This memo records a search for the pressure at which CdFeO2 (P4/mmm) reaches a density of 7.429 g/cm³, give or take 0.010 g/cm³. All runs use PBEsol in GPAW. I can run the calculation at 0, 1.5, 3 and 4.5 GPa and at no other setting.

The first run, at 0 GPa, gives 7.264 g/cm³.

Status: the value is too low. From physics, pressure raises the density. I therefore ran 3 GPa next, which returned 7.424 g/cm³. That meets the target within tolerance. I ended the search after two runs.